# Search among crystals of space group P6_3/mmc for a given volume per atom

Task: find, among 11 crystals of space group P6_3/mmc, a crystal whose volume per atom is 7.9 Å³ (tolerance 0.9 Å³). Method: PBEsol, program: unnamed code, one candidate per run. The candidates, with their known mean atomic mass:

```
candidate  mean atomic mass (u)
ScZnTl                   104.91
Nb2Al3Ni                  54.24
Sc2Si                     39.33
Zn2AlInO5                 39.17
IrB2                      71.28
CrB2                      24.54
Y                         88.91
Ti2InC                    55.64
RbBa3                    124.36
Hf3Al3C5                  61.50
DyZnTl                   144.09
```

Earlier results for crystals of space group P6_3/mmc show that those with a higher mean atomic mass mostly have a larger volume per atom. This guides the choice of the next candidate. We start with IrB2. The result is 9.4 Å³. The last result is too high, so the next candidate has a lower mean atomic mass: Hf3Al3C5, with 61.50 u. It gives 11.7 Å³. Against expectation, Hf3Al3C5 moved the result away from the target. The mean atomic mass alone does not determine the outcome. The search goes on. Since the value exceeds the target, we move to a lower mean atomic mass and take Nb2Al3Ni, whose mean atomic mass is 54.24 u. The result is 14.6 Å³. Nb2Al3Ni breaks the rule of thumb: its result is further from the target. Other factors than the mean atomic mass matter here. The search continues. To lower the result, Zn2AlInO5 is taken next, with a lower mean atomic mass of 39.17 u. It gives 11.4 Å³. Too high, so a lower mean atomic mass is chosen: CrB2, at 24.54 u. Result: 7.7 Å³. The result is within the tolerance, so this is the crystal that was looked for.